Here are 12 crystals that contain scandium. We want one whose formation energy comes to -2.614 eV/atom, within 0.080 eV/atom. Candidates are calculated one after another with TPSS in VASP 6.6.1.

For each candidate, the mean nearest-neighbour distance comes from earlier calculations. They are listed below.

| candidate | structure | mean nearest-neighbour distance (Å) |
|---|---|---|
| YSc2GaN4 | R-3m | 2.258 |
| Sc2ZrPbO6 | R32 | 2.066 |
| ScAl3O6 | Cm | 1.818 |
| Sc2GaInSe6 | P-6m2 | 2.648 |
| ScN | zinc blende | 2.120 |
| Sc5InN6 | P2/m | 2.248 |
| ScNbPb2O6 | Pmm2 | 2.059 |
| Ba2ScTaO6 | P4/mmm | 2.179 |
| Sc2GaInO6 | R3 | 2.032 |
| Sc2AlGaN4 | R3m | 2.154 |
| ScN | rock salt | 2.256 |
| YSc2InN4 | R-3m | 2.304 |

In earlier results for crystals that contain scandium, those with a larger mean nearest-neighbour distance mostly had a higher formation energy. This rule shapes which candidate comes next.

The first calculation is for YSc2InN4. It yields -1.370 eV/atom.

This is above the target. A candidate with a smaller mean nearest-neighbour distance should help, and Sc2GaInO6 has one, at 2.032 Å. Its result is -2.655 eV/atom.

It lies within the tolerance, so this is the crystal that was sought. The search took two runs.